Sought here is the biaxial strain in the (0001) plane at which TiTeSe (P-3m1) attains an in-plane stress of -0.88 GPa, within 0.20 GPa, as calculated with LDA in CP2K 2026.2. Runs are restricted to -2, -1, +1 and +2 %, and no intermediate settings can be computed.

At +1 %, the first run gives 0.80 GPa. Because more stretching needs more tensile stress, a value that is too high calls for a move toward -1 %. The run there gives -0.99 GPa. That is close enough to -0.88 GPa, so the search stops after two runs.